Search over share of P replaced by As for the target mean nearest-neighbour distance of AlP (wurtzite)

Runs with PBE in GPAW 26.7.0 determine at which share of P replaced by As the mean nearest-neighbour distance of AlP (wurtzite) equals 2.38 Å, within 0.01 Å. Our setup supports runs at 0, 33.3, 66.7, 83.3 and 100 % only.

A first run at 100 % returns 2.48 Å. The first run uses a setting at the end of the available range and gives a value that is too high. Only settings on one side remain, so the next run uses 66.7 %, which gives 2.42 Å. A linear estimate from the last two runs puts the target near 45 %. We run at 33.3 %, the closest available setting, and obtain 2.40 Å. The direction is right, the step too small. A run further on, at 0 %, yields 2.38 Å. The result matches the target of 2.38 Å within the tolerance, and the search stops after four runs.